Single layers: search by effective hole mass

This search goes through 12 single layers until one reaches an effective hole mass of 1.95 mₑ within 0.07 mₑ. Calculations use PBEsol in the unnamed code, one candidate at a time.

Earlier calculations give the following values of minimum direct gap for the candidates.

| candidate | minimum direct gap (eV) |
|---|---|
| Pb3ICl5 | 2.8 |
| HfTiS4 | 0.3 |
| As6Te4Se4S | 0.9 |
| Sn2PNCl2 | 0.6 |
| RbNbCl6 | 2.2 |
| Sn2SbPCl2 | 0.8 |
| In5SbSe9 | 0.9 |
| LiNbCl6 | 2.2 |
| ZrTiSnS6 | 0.9 |
| PbTiO3 | 3.2 |
| MgTiO3 | 3.5 |
| Pb3BiSb5Te12 | 1.0 |

For single layers, earlier results link a larger minimum direct gap to a larger effective hole mass in most cases. This trend guides which candidate is tried next.

The first candidate is ZrTiSnS6, with an effective hole mass of 0.39 mₑ. Too low. The next candidate, PbTiO3, has a larger minimum direct gap of 3.2 eV and gives 1.86 mₑ. Joining the last two results by a straight line gives a minimum direct gap of about 3.3 eV. MgTiO3, with 3.5 eV, is nearest among those left and yields 1.95 mₑ. It is the crystal that was looked for, found after three runs.